Which of 10 crystals that contain indium has a mean nearest-neighbour distance of 1.77 Å, within 0.04 Å? We calculate the mean nearest-neighbour distance for one candidate at a time, using rVV10 in the unnamed code.

For each candidate, the mean atomic mass is known in advance. The values are listed here.

| candidate | structure | mean atomic mass (u) |
|---|---|---|
| LiInAu2B4C4 | P-3m1 | 50.6 |
| InSe | R3m | 96.9 |
| InGeBi3Se7 | P3m1 | 113.9 |
| InBiSe3 | R3m | 112.1 |
| Al2InB3N6 | P-6m2 | 23.8 |
| InTe | P-1 | 121.2 |
| AlInP2 | P-4m2 | 50.9 |
| InBiTe3 | Cm | 141.3 |
| Ga2InAs3 | I-4m2 | 79.8 |
| Sc2GaInGe4Te10 | P3m1 | 102.3 |

I used a trend from earlier results for crystals that contain indium. In these, a higher mean atomic mass mostly comes with a larger mean nearest-neighbour distance.

First we calculate LiInAu2B4C4. It gives 1.95 Å. Since the result is too high, we look for a lower mean atomic mass. Al2InB3N6 has 23.8 u. Its result is 1.75 Å. It meets the target within the tolerance. The search needed two runs to find this crystal.